Sought is the one among 10 crystals with the antifluorite structure whose Fermi velocity equals 11.6 ×10⁵ m/s within 0.4 ×10⁵ m/s. Each candidate is calculated in turn with AM05 using SIESTA 5.4.2. For each candidate, the table gives the known mean atomic mass.

| candidate | mean atomic mass (u) |
|---|---|
| In2Ag | 112.50 |
| In2Ni | 96.11 |
| Al2W | 79.27 |
| Al2Au | 83.64 |
| Al2Pt | 83.01 |
| Al2Mo | 49.97 |
| In2Cu | 97.73 |
| V2Ni | 53.53 |
| In2Au | 142.20 |
| Al2Cu | 39.17 |

In earlier results for crystals with the antifluorite structure, those with a higher mean atomic mass were mostly the ones with a higher Fermi velocity. This is used to pick the next candidate. First comes Al2W, whose Fermi velocity comes out as 3.9 ×10⁵ m/s. Since the result is too low, the next candidate has a higher mean atomic mass. In2Au, with 142.20 u, gives 11.8 ×10⁵ m/s. With this crystal found, the search is complete after two runs.